This section searches for the biaxial strain in the (0001) plane at which TiSiC2 (P3m1) has a band gap of 1.912 eV, within 0.030 eV. The runs use GLLB-SC in GPAW 26.7.0. Before these calculations, the crystal structures had been relaxed with PBE. At present, the runs are limited to -2.4, -1.2, 0, +1.2 and +2.4 %.

Starting at +1.2 % gives a value of 2.157 eV. This is too high, and one run does not show which way to go, so a second run follows at -1.2 %. It gives 1.919 eV. With the target of 1.912 eV met within the tolerance, the search ends.